The aim is an electronic permittivity of 4.67 for AlN (zinc blende), within 0.01, and the setting to vary is the biaxial strain in the (111) plane. Each run is a PBE calculation in Quantum ESPRESSO. Runs are possible at -2, -1, 0, +1 and +2 %, and at no other settings.

To start, I take 0 % and get 4.63. The value is too low. With only one run I cannot yet tell in which direction to move, so I make a second run at -1 %, which gives 4.60. Drawing a straight line through the last two results, I expect the target near +1.3 %. I take the closest available setting, +1 %, and get 4.67. This is close enough to the target of 4.67, and the search ends after three runs.

Here I summarise all of the runs above, keeping the order in which I made them.

\begin{tabular}{lr}
\hline
strain (\%) & electronic relative permittivity \\
\hline
0 & 4.63 \\
-1 & 4.60 \\
1 & 4.67 \\
\hline
\end{tabular}